I looked for the pressure at which the band gap of CdF2 (fluorite) hits 3.19 eV (tolerance 0.02 eV), using PBEsol in Quantum ESPRESSO. Runs are only available at 0, 4, 8 and 12 GPa.

Starting at 0 GPa: 2.88 eV.

The value from the first run, at the edge of the available settings, is too low. That leaves one direction only, and 8 GPa gives 3.10 eV.

The last two runs, joined by a straight line, put the target near 11.3 GPa. The closest available, 12 GPa, gives 3.18 eV.

That meets the target of 3.19 eV within the tolerance, so no further runs are needed.